### TaVSe5 (I4mm): mean nearest-neighbour distance against pressure

Question: at which pressure does the mean nearest-neighbour distance of TaVSe5 (I4mm) reach 2.350 Å, within 0.004 Å? We answer this with PET-OMat-S calculations in UPET. Runs are only possible at 0, 1, 2 and 4 GPa.

Starting point: 1 GPa. This gives 2.357 Å. The last result is too high. The relevant physics is that pressure usually brings the atoms closer together. 2 GPa lies on the side this suggests. Its result is 2.338 Å. The target of 2.350 Å lies between the results for 1 GPa and 2 GPa. These two settings are neighbours. Neither result falls within the tolerance. The nearest is 1 GPa, at 2.357 Å. A linear estimate puts the matching setting at about 1.4 GPa.